At what biaxial strain in the (0001) plane does the band gap of AlBN2 (P3m1) come to 5.293 eV, within 0.040 eV? To find out, calculations were run with G0W0@PBE in VASP 6.6.1. Structural relaxation was done separately, with PBEsol, before the properties were calculated. Calculations are available only at the settings -3.6, -2.4, -1.2 and 0 %.

The first run, at 0 %, gives 5.599 eV. First run: extreme setting, value too high. Only the settings on one side remain, so -1.2 % comes next. Result: 5.422 eV. The last two results, joined by a straight line, point to about -2.1 %. Since the nearest available setting is -2.4 %, the next run is made there. It gives 5.217 eV. No available setting meets the tolerance. The settings -2.4 % and -1.2 % are neighbours, and the target of 5.293 eV lies between their results, but neither result is close enough. The closer of the two is -2.4 %, with 5.217 eV. A straight line between the two results reaches the target at about -2.0 %.

Each run mentioned above appears in the table below, listed in the order of its calculation.

```
strain (%)	band gap (eV)
0	5.599
-1.2	5.422
-2.4	5.217
```